### The ionisation energy of films that contain sulfur and a search for a set value

We search 13 films that contain sulfur for an ionisation energy of 5.49 eV, allowing 0.05 eV. One candidate at a time is calculated with PBE in the unnamed code. Table: mean nearest-neighbour distance for each candidate, taken from earlier calculations.

```
candidate,crystal structure,film,mean nearest-neighbour distance (Å)
CdHgS2(11-20),P3m1,8.4 Å,2.5086
Pb3Se2S(001),Immm,13.0 Å,2.8676
CdSO4(100),Pmn2_1,9.9 Å,1.6215
Cd4SeS3(11-20),P3m1,8.5 Å,2.5209
CdPbTeS(11-20),R3m,4.3 Å,2.6131
Zn2SeS(11-20),P3m1,7.9 Å,2.3432
Cd5Se2S3(010),Cm,8.5 Å,2.5338
Li2S(110),antifluorite,6.1 Å,2.4059
Zn4Te2SeS(010),Cm,6.3 Å,2.4275
SnPb4S5(100),I4/mmm,8.5 Å,2.7370
CuInS2(11-20),P6_3/mmc,5.9 Å,2.2726
Mg2Zn3SnSe3S3(10-10),P31m,6.0 Å,2.4074
Mg6Te2SeS3(10-10),P31m,19.2 Å,2.5108
```

Earlier results for films that contain sulfur show that those with a larger mean nearest-neighbour distance mostly have a lower ionisation energy. This guides the choice of the next candidate.

First comes Li2S(110), whose ionisation energy is 5.33 eV. The result is too low. With a smaller mean nearest-neighbour distance of 2.2726 Å, CuInS2(11-20) is next and gives 5.53 eV. That meets the tolerance. The search ends here after two runs.